### Adjusting the pressure to obtain the required mean nearest-neighbour distance in SrGeO3 (cubic perovskite)

The question addressed here is which pressure gives SrGeO3 (cubic perovskite) a mean nearest-neighbour distance of 2.041 Å, to within 0.002 Å. Runs are carried out with MS2 in VASP 6.6.1. Calculations can be run only at the following settings: 0, 5, 10 and 15 GPa.

The first run, at 0 GPa, gives 2.074 Å.

It is known that pressure usually brings the atoms closer together. With the present value too high, the search therefore moves to 10 GPa, which returns 2.041 Å. That lies within tolerance of the target of 2.041 Å, and the search stops after two runs.